# Finding a crystal with a chosen maximum zone-centre phonon frequency without LO shift among crystals that contain gallium

We look for a crystal with a maximum zone-centre phonon frequency without LO shift of 413.40 cm⁻¹, give or take 40.00 cm⁻¹, among 11 crystals that contain gallium. Each candidate is calculated in turn with PET-MAD-S 1.6+D3(BJ) in UPET. The table below gives the volume per atom for each candidate, taken from earlier calculations.

```
candidate           volume per atom (Å³)
GaB5Sb3N3 (C2)                     18.15
Ga5SbAs4 (R3m)                     23.61
AlGaTe2 (P3m1)                     30.63
Sc2GaIn3N6 (Cm)                    11.50
GaInTe3 (P6_3/mmc)                 31.75
GaCd2CuS4 (I-42m)                  21.46
Sc2GaInB2N6 (C2)                   10.95
GaAgTeS (R3m)                      25.93
GaB2AsN2 (Cm)                       9.93
GaCu2BSe4 (I-4)                    18.99
GaInTe3 (Cmc2_1)                   31.80
```

In crystals that contain gallium, as earlier results show, the maximum zone-centre phonon frequency without LO shift mostly decreases as the volume per atom becomes larger. This served as our guide in the search. The search begins with Sc2GaInB2N6. Its maximum zone-centre phonon frequency without LO shift is 1707.82 cm⁻¹. To bring the value down, we take GaInTe3 (Cmc2_1), which has a larger volume per atom (31.80 Å³). This gives 228.40 cm⁻¹. The next candidate is chosen with a straight line through the last two results, which meets the target at a volume per atom of about 29.19 Å³. This is closest to AlGaTe2 (30.63 Å³), which gives 394.08 cm⁻¹. This crystal is the one the search was after. Finding it took three runs in total.